Setting the density of GaCuTeS (I2_12_12_1) through the biaxial strain in the (010) plane

For GaCuTeS (I2_12_12_1), find the biaxial strain in the (010) plane that gives a density of 5.17 g/cm³, within 0.01 g/cm³. Method PBE, program VASP. Runs are possible only at -2.4, -1.6, -0.8 and 0 %.

Start at −1.6 %, giving 5.25 g/cm³.

Stretching a crystal usually lowers its density. With the value too high, this points to 0 %, which gives 5.17 g/cm³. That meets the target of 5.17 g/cm³ within tolerance after two runs. Search complete.